### Strain along [100] under uniaxial stress and the density of VNi2 (Immm): locating a target value

We want the density of VNi2 (Immm) to be 8.454 g/cm³, within 0.006 g/cm³. The question is which strain along [100] under uniaxial stress gives this. Calculations with PET-OMAD-S in UPET answer it. The runs can be done at -2, -1, 0, +1 and +2 %. No other settings are possible.

The first run is at 0 %. It gives 8.487 g/cm³. We have a value that is too high. It is known that stretching a crystal usually lowers its density. This points to +2 % as the next setting. That run gives 8.429 g/cm³.

A linear estimate from the last two runs gives about +1.1 %. The nearest available setting is +1 %. There we get 8.455 g/cm³. This meets the target of 8.454 g/cm³ within the tolerance. The search took three runs.